Question: which of 11 crystals that contain aluminium has a formation energy of −0.200 eV/atom, within 0.030 eV/atom? The formation energy is calculated for one candidate at a time with PET-OMat-S in UPET. Known mean nearest-neighbour distance per candidate, taken from previous calculations:

| candidate | structure | mean nearest-neighbour distance (Å) |
|---|---|---|
| AlFe2Sn | P-3m1 | 2.517 |
| AlP | WC type | 2.564 |
| AlAs | rock salt | 2.654 |
| Al11In | Amm2 | 2.827 |
| Al2Ga4As3P3 | P1 | 2.409 |
| Al2PN | Ima2 | 2.047 |
| TiAl | P4/nmm | 2.835 |
| Al4Pt | Ccce | 2.542 |
| ZrHfAlCu | F-43m | 2.881 |
| TaMnAl10 | P312 | 2.719 |
| Zr4AlN3 | P6_3/mmc | 2.370 |

Earlier results for crystals that contain aluminium show that a larger mean nearest-neighbour distance mostly goes with a higher formation energy. This guides the choice of the next candidate.

First candidate: Al4Pt, with a formation energy of −0.385 eV/atom. Since the value is below the target, AlAs follows, with its larger mean nearest-neighbour distance of 2.654 Å. It gives −0.190 eV/atom. That matches the target within tolerance. The search ends with this crystal.